### The formation energy of crystals of space group I-4m2 that contain boron: a targeted screening

The task is to find, among 12 crystals of space group I-4m2 that contain boron, a crystal with a formation energy of -0.36 eV/atom to within 0.03 eV/atom. Each candidate is calculated in turn with PBE in VASP. Earlier calculations provide the volume per atom for every candidate, as summarised below.

| candidate | volume per atom (Å³) |
|---|---|
| AlB2N3 | 7.4 |
| CoPtB2 | 9.4 |
| Ti2Ta2Ni2B | 14.1 |
| MnCoB2 | 8.0 |
| B8BiSb3As4 | 16.4 |
| Sc2InBN4 | 11.2 |
| In2BAs2P | 22.8 |
| B3PN2 | 7.7 |
| B8Bi3SbAs4 | 16.9 |
| B3SbN2 | 10.0 |
| B3AsN2 | 8.3 |
| GaB2P3 | 14.4 |

Since earlier results for crystals of space group I-4m2 that contain boron show a larger volume per atom mostly accompanying a higher formation energy, the search among them relied on this tendency. The first candidate is AlB2N3, whose formation energy comes out as -0.99 eV/atom. With the result too low, the search moves to GaB2P3, whose volume per atom of 14.4 Å³ is larger, and obtains -0.23 eV/atom. A straight line through the last two results puts the target at a volume per atom of about 13.2 Å³. Of the remaining candidates, Ti2Ta2Ni2B comes closest (14.1 Å³), and it gives -0.34 eV/atom. Its value matches the target of -0.36 eV/atom within the tolerance, so this crystal is the one the search was looking for.